The aim here is to find the pressure at which NaCNO (R3m) attains a minimum optical phonon frequency of 147 cm⁻¹, to within 3 cm⁻¹. The answer comes from calculations with PBEsol, run in VASP. Calculations are available only at the following settings: 0, 4, 8 and 12 GPa.

An initial run is made at 12 GPa, and it gives 174 cm⁻¹. With the extreme setting of the first run giving too high a result, every remaining candidate lay on a single side of it. Of these, 4 GPa was tried next, and the calculation returned 148 cm⁻¹. With this result inside the tolerance, the search is complete after two runs.